**Going through films with (111) faces for one with the wanted surface energy**

Task: among 14 films with (111) faces, find one with a surface energy of 0.728 J/m² to within 0.100 J/m². Candidates are calculated one after another with PBEsol in VASP.

Below is the mean nearest-neighbour distance per candidate, as found in earlier calculations.

| candidate | crystal structure | film | mean nearest-neighbour distance (Å) |
|---|---|---|---|
| Ni(111) | fcc | 8.0 Å | 2.4276 |
| Au(111) | bcc | 5.6 Å | 2.6456 |
| Ti2Ni(111) | antifluorite | 16.7 Å | 2.4829 |
| Fe3Pt(111) | Cu3Au type | 8.5 Å | 2.5665 |
| LaB6(111) | Pm-3m | 4.8 Å | 1.8091 |
| PbF2(111) | fluorite | 13.6 Å | 2.4671 |
| La2MnGa6(111) | Fm-3m | 5.1 Å | 2.6134 |
| Cs2SnI6(111) | Fm-3m | 13.3 Å | 3.1126 |
| Co(111) | fcc | 14.0 Å | 2.4166 |
| TaCo3(111) | Cu3Au type | 6.2 Å | 2.4871 |
| Cs2IrCl6(111) | Fm-3m | 11.7 Å | 2.5950 |
| LiGa3(111) | Cu3Au type | 7.0 Å | 2.8226 |
| YSn3(111) | Cu3Au type | 13.4 Å | 3.1381 |
| NiAs2(111) | fluorite | 6.7 Å | 2.4600 |

Earlier work on films with (111) faces suggests a rule of thumb: where the mean nearest-neighbour distance is larger, the surface energy is mostly lower. We follow it here.

Starting with PbF2(111): 0.229 J/m². That falls short. Trying a smaller mean nearest-neighbour distance with Co(111) (2.4166 Å) gives 2.492 J/m². The last result is above the target, so the search moves to a larger mean nearest-neighbour distance. NiAs2(111), with 2.4600 Å, gives 0.695 J/m². That settles it: this is the crystal we were looking for.